We search 9 crystals of space group R3m for one with a minimum optical phonon frequency of 53.24 cm⁻¹, within 3.00 cm⁻¹, and calculate each candidate in turn with PET-OMAD-S in UPET 0.3.1. For each candidate, we already know the bulk modulus from previous calculations. The table collects these values.

```
candidate  bulk modulus (GPa)
In4As3P                  55.3
TiCdBi2                  44.2
AlGa3Sb4                 48.3
Zn5Te3Se2                53.4
TiAl2Cu                 100.8
GaIn4As5                 53.5
Zn4HgTe5                 46.3
Zr3CN                   154.1
AlGa4P4N                 90.8
```

Earlier results for crystals of space group R3m show that those with a higher bulk modulus mostly have a higher minimum optical phonon frequency. We use this to guide the choice.

We start with Zn5Te3Se2, which gives 29.95 cm⁻¹. This is too low, so we move to a crystal with a higher bulk modulus: AlGa4P4N, with 90.8 GPa. It gives 56.09 cm⁻¹. This crystal matches the target of 53.24 cm⁻¹, and the search ends.